The biaxial strain in the (100) plane at which LiAuSb (P4/nmm) attains a prescribed volume per atom

The aim is to find the biaxial strain in the (100) plane at which the volume per atom of LiAuSb (P4/nmm) reaches 21.535 Å³ within 0.060 Å³. Each run uses PBEsol in GPAW. Only the settings -3, -2, -1 and 0 % are available for calculation.

The first run, at 0 %, gives 21.959 Å³. The search has so far given a value that is too high. We used the fact that stretching a crystal usually gives it more volume to choose the next setting. That setting is -2 %. The result is 21.405 Å³. The target is bracketed by the runs at -2 % and 0 %. The run at -1 % yields 21.688 Å³. Between -2 % and -1 % there is no further setting to try. The results for these two settings enclose the target of 21.535 Å³. Neither is close enough to it. The best available choice is -2 %, which gives 21.405 Å³. A linear estimate puts the target at about -1.5 %.